The mean nearest-neighbour distance of Al4NiPt3 (R3) was to be brought to 2.526 Å, within 0.002 Å, by choosing the biaxial strain in the (0001) plane. Each run used MACE-MPA-0 in MACE 0.3.16. Runs were possible only at -2.4, -1.2, 0, +1.2 and +2.4 %.

Run 1 was made at +1.2 % and gave 2.535 Å. It is known that stretching a crystal usually moves its atoms apart. Because the current value was too high, −1.2 % was chosen next. It gave 2.521 Å.

A linear estimate from the last two runs put the target near −0.3 %. The run at 0 %, the closest setting available, gave 2.527 Å. As this lay within the tolerance, the search stopped here, having used three runs.